The question is which of 11 crystals of space group Immm has a volume per atom of 21.99 Å³, within 0.30 Å³. I calculate the volume per atom for one candidate at a time with LDA in SIESTA. The candidates and their known mean atomic masses:

| candidate | mean atomic mass (u) |
|---|---|
| Ge3SnO8 | 38.7 |
| Co2Ni3Si10 | 38.3 |
| ZnCd2TeSe2 | 96.0 |
| K2PdO2 | 43.3 |
| GaO | 42.9 |
| CoP4 | 36.6 |
| In2Pd | 112.0 |
| Ba2PdO3 | 71.5 |
| Al2Ni | 37.6 |
| Sc2InN3 | 41.1 |
| Co2RuSi6 | 43.0 |

Earlier results for crystals of space group Immm show that those with a higher mean atomic mass mostly have a larger volume per atom. I use this to guide the choice of the next candidate. For the first candidate, K2PdO2, the result is 16.05 Å³. Too low. The next candidate has a higher mean atomic mass: ZnCd2TeSe2 (96.0 u). The result is 21.97 Å³. The result is close enough to 21.99 Å³, so this crystal is my answer.